Using PBEsol in VASP, I searched for the biaxial strain in the (110) plane that gives Ti2N (rutile) a volume per atom of 12.245 Å³, within 0.030 Å³. The available settings are -1.2, 0, +1.2 and +2.4 %, and I have no runs between them.

The run at 0 % comes first and gives 12.043 Å³.

The last result was too low. Since stretching a crystal usually gives it more volume, the target lies toward +2.4 %, and that run gave 12.480 Å³.

A linear estimate from the last two runs puts the target near +1.1 %, so I run at +1.2 %, the closest available setting. It gives 12.260 Å³.

This meets the target: at +1.2 % the value is 12.260 Å³, after three runs.

The following table gives every run from the steps above, listed in the order I ran them.

| strain (%) | volume per atom (Å³) |
|---|---|
| 0 | 12.043 |
| 2.4 | 12.480 |
| 1.2 | 12.260 |